Among 12 crystals that contain lithium, we look for one with a minimum direct gap of 3.132 eV within 0.200 eV, calculating the minimum direct gap with G0W0@PBE in VASP for one candidate at a time. For the structures, we rely on a prior relaxation with PBE+D3(BJ). The mean atomic mass of each candidate is already known and appears in the following table.

| candidate | mean atomic mass (u) |
|---|---|
| LiNbSb2O6 (P4mm) | 44 |
| LiLaH2F2 (R3m) | 31 |
| LiInNCl (R3m) | 43 |
| Li2P3 (C2/m) | 21 |
| LiBiO2 (P4mm) | 62 |
| LiYNCl (R3m) | 36 |
| LiInBr4 (Cmmm) | 74 |
| LiHO (Cmcm) | 8 |
| LiHO (R3m) | 8 |
| LiScBr4 (Cmmm) | 62 |
| LiYPCl (R3m) | 41 |
| LiYH2F2 (R3m) | 23 |

Earlier results for crystals that contain lithium show that those with a higher mean atomic mass mostly have a smaller minimum direct gap. This guides the choice of candidates. The search starts at LiInNCl, whose minimum direct gap is 1.841 eV. We continue with LiLaH2F2, whose mean atomic mass is lower at 31 u, because the last result is too low. This yields 4.575 eV. From a linear estimate through the last two results, the target lies at a mean atomic mass of about 37 u. The closest remaining crystal, LiYNCl (36 u), gives 4.755 eV. The rule of thumb fails for LiYNCl, whose result moves away from the target. Other factors besides the mean atomic mass play a part. We continue with LiYPCl, whose mean atomic mass is higher at 41 u, because the last result is too high. This yields 3.294 eV. This crystal is the one the search looks for, so it ends here.